### Matching a wanted minimum direct gap within crystals of three elements

The goal is a crystal with a minimum direct gap of 1.629 eV. A deviation of up to 0.100 eV is accepted. There are 12 crystals of three elements to choose from. We calculate them one by one with SCAN in VASP. All structures were first relaxed with r2SCAN. The calculations here used those structures.

We already know the mean atomic mass of every candidate. The values are listed here.

```
candidate,structure,mean atomic mass (u)
Al2InSb3,P3m1,89.0
HfSiO4,Ima2,45.1
Zn2TeS,R3m,72.6
SnSiO4,Pnc2,35.1
Cd3Se2S,Cm,87.9
WMoO6,P4/nmm,47.0
Cd2TeSe,P3m1,107.8
Si3Sn9O16,C222,50.3
Si2SnO6,C222,30.1
Cd4SeS3,C2/m,78.1
Cd4HgTe5,Imm2,128.8
ZrGeO4,P-4m2,38.0
```

Earlier results for crystals of three elements show that those with a higher mean atomic mass mostly have a smaller minimum direct gap. This guides the choice of candidate.

For Si3Sn9O16, the first candidate, the minimum direct gap is 1.506 eV. The value falls short of the target. A lower mean atomic mass is called for. WMoO6 has 47.0 u and gives 0.417 eV. This result goes the wrong way. By the rule of thumb, WMoO6 should have come closer. Clearly the mean atomic mass is not the only factor. The search continues. Since the result is too low, Si2SnO6 comes next. Its mean atomic mass of 30.1 u is lower. The calculation gives 3.900 eV. By a straight line through the last two results, the target needs a mean atomic mass of about 41.1 u. We pick ZrGeO4, whose mean atomic mass of 38.0 u is closest. It gives 1.583 eV. This crystal meets the target of 1.629 eV. No more candidates need testing.